This section seeks the biaxial strain in the (001) plane for which TaNb2C3 (Immm) attains a density of 9.80 g/cm³, allowing a deviation of 0.03 g/cm³. The density is calculated with r2SCAN using the unnamed plane-wave code. Runs were possible at -2, -1, 0, +1 and +2 % only, and the discussion below is confined to these settings.

The first calculation, at 0 %, gives 9.95 g/cm³. At +1 %, the calculation gives 9.81 g/cm³. This setting was selected because the preceding value was too high and because stretching a crystal usually lowers its density. This lies within the tolerance, and the search therefore ends after two runs.